A search over pressure for a target lattice parameter a in Al2SbP (R3m)

For Al2SbP (R3m), we look for the pressure that gives a lattice parameter a of 4.0743 Å, accepting a deviation of 0.0080 Å. The runs are done with SevenNet at the SevenNet-l3i5+D3(BJ) level. The runs can only be carried out at the following settings: 0, 2, 4 and 8 GPa.

We start at 8 GPa and obtain 3.9225 Å. Known from physics: pressure usually shortens the lattice parameters. With the current value too low, the search moves to 4 GPa and obtains 3.9913 Å.

Drawing a straight line through the last two results, we expect the target near -0.8 GPa. The closest setting we can use is 0 GPa. It gives 4.0748 Å. This lies within the tolerance around the target of 4.0743 Å, so the search ends after three runs.